### Screening crystals of space group P4/nmm for a target band gap

The aim here is to find which of 16 crystals of space group P4/nmm has a band gap of 3.46 eV within 0.10 eV, calculating the band gap with rev-vdW-DF2 in VASP for one candidate at a time. Earlier calculations give the formation energy of every candidate, and these values are collected in the following table.

| candidate | formation energy (eV/atom) |
|---|---|
| SrGeCl4 | −1.729 |
| GeSnTe2 | 0.034 |
| NaAuSe | −0.286 |
| SnO | −1.452 |
| KLiSe | −1.270 |
| SnPbO2 | −1.339 |
| CsLiSe | −1.259 |
| ZnSe | −0.510 |
| MgCuO2 | −1.501 |
| SrBiS2F | −1.947 |
| GeSnS2 | −0.312 |
| NaAgSe | −0.516 |
| Cd2TeSe | −0.360 |
| GeSnSe2 | −0.166 |
| CdSnS2 | −0.363 |
| SrSnF4 | −3.207 |

For crystals of space group P4/nmm, previous results indicate that the band gap is mostly smaller when the formation energy is higher, and the search made use of this.

1. The search begins with SrGeCl4, which gives a band gap of 3.04 eV.
2. To raise the value, the search moves to a lower formation energy and takes SrBiS2F (−1.947 eV/atom), which gives 0.78 eV.
3. Contrary to the rule of thumb, SrBiS2F takes the value further from the target, which shows that the formation energy does not decide everything, and the search continues. As the result falls short of the target, SrSnF4, with a lower formation energy of −3.207 eV/atom, is calculated next and gives 3.51 eV.

This is the crystal the search was looking for, so no further candidates were examined.